**Finding the biaxial strain in its plane that gives GaTe (single layer) a chosen band gap**

For GaTe (single layer), we look for the biaxial strain in its plane at which the band gap equals 1.736 eV within 0.008 eV. Each run uses r2SCAN in VASP. We can run the calculation only at -0.75, 0, +0.75 and +1.5 %.

We begin at 0 % and obtain 1.791 eV. We are above the target but cannot yet tell which way to move, so we calculate at -0.75 % as well. This gives 1.849 eV.

The last two runs, joined by a straight line, point to roughly +0.71 %. We choose +0.75 %, the nearest available setting, and find 1.735 eV. The result is close enough to the target of 1.736 eV, so no further run is needed.